One of 13 crystals with the half-Heusler structure is wanted whose maximum zone-centre phonon frequency without LO shift is 221.8 cm⁻¹ within 4.0 cm⁻¹. The maximum zone-centre phonon frequency without LO shift comes from SevenNet-0 runs in SevenNet, one crystal per run.

Table: mean nearest-neighbour distance of each candidate, from earlier calculations.

```
candidate  mean nearest-neighbour distance (Å)
KNaO                                     2.638
CeSO                                     2.620
AlInPd                                   2.691
MgCuBi                                   2.796
HfNiSi                                   2.514
CeSeO                                    2.718
ZrCoP                                    2.481
NaAgO                                    2.469
CaMgGe                                   2.943
KInPt                                    3.007
CeTeO                                    2.904
MnNiAs                                   2.416
MgPtSb                                   2.752
```

The mean nearest-neighbour distance serves as a guide here, since earlier results for crystals with the half-Heusler structure show that a larger mean nearest-neighbour distance mostly comes with a lower maximum zone-centre phonon frequency without LO shift.

The calculation for AlInPd, the first candidate, yields 184.1 cm⁻¹. The value falls short of the target, so the next candidate has a smaller mean nearest-neighbour distance. HfNiSi, at 2.514 Å, gives 262.4 cm⁻¹. A straight line through the last two results gives a target mean nearest-neighbour distance of about 2.606 Å. CeSO, at 2.620 Å, is the closest one left and yields 293.9 cm⁻¹. CeSO breaks the rule of thumb: its result lies further from the target, so more than the mean nearest-neighbour distance plays a part. Since that is too high, KNaO, with a larger mean nearest-neighbour distance of 2.638 Å, is next. Result: 221.4 cm⁻¹. This crystal is the one sought, and the search ends here.